We search 12 crystals that contain tellurium for a formation energy of -0.25 eV/atom, within 0.02 eV/atom, calculating one candidate at a time with PET-MAD-S 1.6+D3(BJ) in UPET. For all candidates, the mean atomic mass is known in advance:

| candidate | mean atomic mass (u) |
|---|---|
| Ga8Te2Se3S3 (P3m1) | 72 |
| Sb2TeSI2 (Pmn2_1) | 109 |
| Cd4Te3Se (P6_3mc) | 114 |
| Mg2ZnCdTe4 (P-4m2) | 92 |
| MgAg2SnTe4 (Ama2) | 109 |
| KAgTe (P4/nmm) | 92 |
| Cd4Te2SeS (Pmm2) | 102 |
| Sb4Te2SeS3 (Pm) | 92 |
| BiSb3Te2Se4 (Pm) | 115 |
| Mg3Te2S (I-4m2) | 60 |
| Ga2TeSe (P6_3mc) | 87 |
| BiSbAs2Te5Se (Cm) | 120 |

Since earlier results for crystals that contain tellurium mostly pair a higher mean atomic mass with a higher formation energy, the candidates are chosen accordingly.

Starting with BiSbAs2Te5Se, the result is -0.09 eV/atom. This lies above the target. With its lower mean atomic mass of 109 u, Sb2TeSI2 is calculated next and gives -0.45 eV/atom. From a straight line through the two latest results, the target corresponds to a mean atomic mass of roughly 115 u. Among the remaining crystals, BiSb3Te2Se4 (115 u) is closest. Its result is -0.25 eV/atom. This crystal meets the target of -0.25 eV/atom within the tolerance, and the search stops.